To find a crystal with a formation energy of −0.5604 eV/atom within 0.1000 eV/atom among 12 crystals that contain tantalum, candidates are calculated one after another with PBEsol in the unnamed code.

Earlier calculations give the mean nearest-neighbour distance of each candidate, listed in the table below.

| candidate | structure | mean nearest-neighbour distance (Å) |
|---|---|---|
| TaAl2Ru | I4/mmm | 2.74 |
| Hf2TaC3 | I4/mmm | 2.24 |
| TaAu | P4/nmm | 2.81 |
| TaRh3 | Cu3Au type | 2.72 |
| ScTa5 | P-62m | 2.91 |
| TiTa | P3m1 | 2.87 |
| Ta3CN2 | Cm | 2.22 |
| KLaScTaO6 | P4mm | 2.13 |
| HfTa | Cmmm | 2.91 |
| LaMg2TaO6 | C2/m | 2.01 |
| YTaO4 | Cmc2_1 | 1.99 |
| TaRu3Si2 | P4/mmm | 2.53 |

Earlier results show a trend among crystals that contain tantalum: the mean nearest-neighbour distance and the formation energy mostly rise together, so a larger mean nearest-neighbour distance points to a higher formation energy. The candidates are chosen accordingly. Hf2TaC3 comes first and gives −0.9208 eV/atom. With the result below the target, the search moves to a larger mean nearest-neighbour distance and takes TaRh3 (2.72 Å), which gives −0.6226 eV/atom. This crystal meets the target of −0.5604 eV/atom, so the search ends after two runs.